Finding the biaxial strain in the (001) plane that gives WO3 (ReO3 type) a chosen maximum zone-centre phonon frequency without LO shift

The target is a maximum zone-centre phonon frequency without LO shift of 586 cm⁻¹ for WO3 (ReO3 type), within 2 cm⁻¹, and the variable to adjust is the biaxial strain in the (001) plane. Each run was a calculation with PBE in CP2K. Only a fixed set of settings was available for the calculations, namely -1, -0.5, 0, +0.5 and +1 %, so the answer has to be one of these.

The search began with a run at 0 %, giving 569 cm⁻¹. This is too low. One result is not enough to tell which way to move, so a second run was done at -0.5 %, and it gives 586 cm⁻¹. As this falls within the tolerance, no further runs were needed.